Calculations with rev-vdW-DF2 in VASP, performed for one candidate at a time, were used to find which of 10 crystals of space group P3m1 has a lattice parameter a of 3.16 Å, within 0.04 Å. The table below lists the known mean atomic mass of each candidate.

```
candidate    mean atomic mass (u)
InFeTeSe                     94.3
GaIn3Se4                     91.3
W2Sn2TeSe7                  107.1
Mo4Se7S                      80.7
Al2B4P3N3                    19.3
Pt3Te2Se2S2                 118.1
Ge3Sn2C3                     61.4
AlGa2BN4                     29.2
TiSn4Se2S8                   62.5
Sn4TeSe4S3                   84.5
```

The choice of the next candidate was based on earlier results for crystals of space group P3m1, in which a higher mean atomic mass mostly accompanies a larger lattice parameter a. The first candidate, TiSn4Se2S8, gives a lattice parameter a of 3.67 Å. Being too high, the value calls for a lower mean atomic mass. For Al2B4P3N3, with 19.3 u, the result is 2.94 Å. Assuming a linear relation between the last two points, the target corresponds to a mean atomic mass of roughly 32.3 u. Among the candidates left, AlGa2BN4 is closest at 29.2 u, and it yields 2.96 Å. With the value below the target, we turned to Ge3Sn2C3, whose mean atomic mass is higher at 61.4 u, giving 3.00 Å. With the results in hand and the search rule applied, the wanted crystal is expected to have a mean atomic mass between 61.4 u and 62.5 u. Among the candidates not yet tried, none lies in that range, and the search therefore ends here. The closest value was found for Ge3Sn2C3, namely 3.00 Å.